## Finding the pressure that gives AlIr (CsCl type) a set change in volume per atom

revTPSS calculations in VASP are used to find the pressure at which AlIr (CsCl type) has a change in volume per atom of -5.40 %, to within 0.20 %. Calculations can be done at 4, 8, 12 and 16 GPa only.

Starting at 4 GPa, the result is -1.53 %. With the first run at one end of the range and its value too high, there is only one direction left to search. 8 GPa comes next and yields -2.94 %.

The last two points put the target near 15.0 GPa on a straight line. Run at 16 GPa, the nearest available, gives -5.47 %. This meets the target within the tolerance, and no further runs are needed.